The task is to find the biaxial strain in the (11-20) plane that brings the in-plane stress of Ir (hcp) to -11.052 GPa, within 2.000 GPa. Calculations with MACE-MPA-0 in MACE 0.3.16 answer it. At present the workflow accepts just the settings -3, -1.5, +1.5 and +3 %.

We start at -3 % and get -20.974 GPa. The last run leaves the value too low. It is known that more stretching needs more tensile stress. Accordingly, the next run takes -1.5 %, giving -10.182 GPa. This falls within the tolerance, which completes the search in two runs.